The aim is to find the strain along [0001] under uniaxial stress at which Ga2TeSe (P-3m1) has a minimum optical phonon frequency of 25.5 cm⁻¹, to within 1.0 cm⁻¹. The runs use PBE+D3(BJ) in VASP. Calculations can be done at -3.6, -2.4, -1.2 and 0 % and at no other setting.

We start at 0 % and get 19.4 cm⁻¹. Too low on the first run, at the edge of the range. Only one direction is left to search. With -2.4 %, the result is 22.8 cm⁻¹. The last two runs, joined by a straight line, point to about -4.3 %. So the next run is at -3.6 %, the nearest setting available, and it gives 28.6 cm⁻¹. No available setting hits 25.5 cm⁻¹. It lies between the results of the neighbouring settings -3.6 % and -2.4 %, and both miss the tolerance. Closest is -2.4 % at 22.8 cm⁻¹. By linear interpolation, the target would be reached at about -3.0 %.

Below is a summary of the runs, in the sequence they were carried out.

| strain (%) | min. optical phonon at Γ (cm⁻¹) |
|---|---|
| 0 | 19.4 |
| -2.4 | 22.8 |
| -3.6 | 28.6 |